# Determination of the biaxial strain in the (001) plane at which YSc6InN8 (Cmmm) attains a target mean nearest-neighbour distance

For YSc6InN8 (Cmmm), the biaxial strain in the (001) plane giving a mean nearest-neighbour distance of 2.312 Å, with a tolerance of 0.003 Å, was searched for. The calculations were carried out at the PBE level using VASP 6.6.1. Only the settings 0, +1.5, +3 and +4.5 % can be used for the runs.

A first calculation was made at 0 %, yielding 2.263 Å. So far the result is too low. It is known that stretching a crystal usually moves its atoms apart. Accordingly, +3 % is chosen as the next setting, and 2.298 Å is obtained.

A straight line through the last two runs reaches the target at about +4.2 %. The nearest available setting, +4.5 %, was used next and gave 2.314 Å. The target of 2.312 Å is thus met within the tolerance, and the search is ended after three runs.